**A target band gap among crystals of space group Cm**

Using GPAW 26.7.0 and PBEsol, the band gap of 14 crystals of space group Cm is calculated one candidate at a time until a value of 1.25 eV within 0.09 eV is found. Structural relaxation had been carried out separately, with PBE, prior to these calculations.

For every candidate, the mean atomic mass is available in advance, as listed here.

| candidate | mean atomic mass (u) |
|---|---|
| MgZnSi2O6 | 24.2 |
| YGa3N4 | 44.3 |
| TiSiN2O | 24.0 |
| AlInB4Sb6 | 76.3 |
| TaNb2CN2 | 67.8 |
| Al3In3Sb4AsP | 84.9 |
| MgMnS2 | 35.8 |
| Ga2In2AsN3 | 60.8 |
| Al6Sb3As2P | 59.0 |
| Al2Ga4SbAs2P3 | 58.1 |
| YAl3Ga2N6 | 32.8 |
| Zn3AlGa2In3O12 | 42.8 |
| Ga2AsP | 61.3 |
| AlGa2InSe6 | 75.5 |

Earlier results for crystals of space group Cm show that those with a higher mean atomic mass mostly have a smaller band gap. For crystals of space group Cm, this is used to guide the choice. A value of 0.65 eV is calculated for the first candidate, AlGa2InSe6. A lower mean atomic mass is sought because the last value is too low. The candidate Ga2AsP (61.3 u) is taken and gives 0.72 eV. As the last value lies below the target, YGa3N4, with a lower mean atomic mass of 44.3 u, follows. It yields 1.19 eV. This result is close enough to 1.25 eV, and the crystal is taken as the one sought. In total, three runs were made.